Target: a volume per atom of 25.25 Å³ (within 0.04 Å³) for CdGeAs2 (Aem2). The biaxial strain in the (100) plane is varied and each setting is calculated with r2SCAN in VASP 6.6.1. The answer is limited to the computed settings, which are -0.8, 0, +0.8 and +1.6 %.

The first run, at 0 %, gives 25.52 Å³. The current result is too high, and stretching a crystal usually gives it more volume. The search therefore moves to -0.8 %. This gives 25.27 Å³. This value is close enough to 25.25 Å³, so no further runs are needed. Total: two runs.